This work finds, by PBEsol calculations with the unnamed code, the pressure for which the density of Yb (fcc) equals 11.53 g/cm³ to within 0.50 g/cm³. The accessible settings are limited to -2, -1, 0, 1.8, 4.2, 9, 18, 30, 45 and 60 GPa.

We start at 30 GPa and obtain 15.28 g/cm³.

The value so far is too high. Since pressure raises the density, the next run uses 4.2 GPa and gives 10.31 g/cm³.

Following a straight line through the latest pair of runs points to roughly 10.5 GPa. The calculation at 9 GPa returns 11.57 g/cm³.

Reaching 11.57 g/cm³ at 9 GPa, the calculation meets the target.

In order of execution, the calculations discussed above are as follows.

\begin{tabular}{lr}
\hline
pressure (GPa) & density (g/cm³) \\
\hline
30 & 15.28 \\
4.2 & 10.31 \\
9 & 11.57 \\
\hline
\end{tabular}